At which biaxial strain in the (010) plane does the strain normal to the plane of Ti2TaNbSi4 (Pmmm) reach −0.7 %, within 0.2 %? I answer this question with calculations using PET-OMAD-S in UPET. Calculations are available only at the following settings: -1.6, -0.8, +0.8 and +1.6 %.

The first run, at −1.6 %, gives 1.4 %. It is known that a crystal that is stretched in a plane usually gets thinner across it. With the current value too high, this points me towards +0.8 %, where the result is −0.8 %. This meets the target of −0.7 % within the tolerance, which concludes the search. By interpolation, the setting that gives exactly −0.7 % lies near +0.691 %.